The task: among 11 crystals that contain nitrogen, find one with a density of 4.86 g/cm³, within 0.07 g/cm³. Each candidate is calculated in turn with PET-MAD-S 1.6+D3(BJ) in UPET. For every candidate, the mean atomic mass is known in advance:

```
candidate             mean atomic mass (u)
HfPbN2 (P3m1)                          103
Al2Ga3SbAs3N3 (P31m)                    54
AlGa2BN4 (Amm2)                         29
Y2Sc3N5 (C2/m)                          38
YSc4N5 (I4/m)                           34
Al2GaIn3N6 (P3m1)                       46
Sc4GaN5 (I4/mmm)                        32
AlGaInN3 (P3m1)                         42
ZnSnN2 (R3m)                            53
TiBrN (Pmmn)                            47
ZnSnN2 (P3m1)                           53
```

We can use a trend here. Earlier results for crystals that contain nitrogen show that the density is mostly higher where the mean atomic mass is higher. This points to the next candidate.

For Y2Sc3N5, the first candidate, the calculation gives 5.07 g/cm³. Too high. We move to a lower mean atomic mass and pick Sc4GaN5 (32 u). The result is 4.90 g/cm³. The result matches 4.86 g/cm³ within the tolerance. The search among the crystals stops here.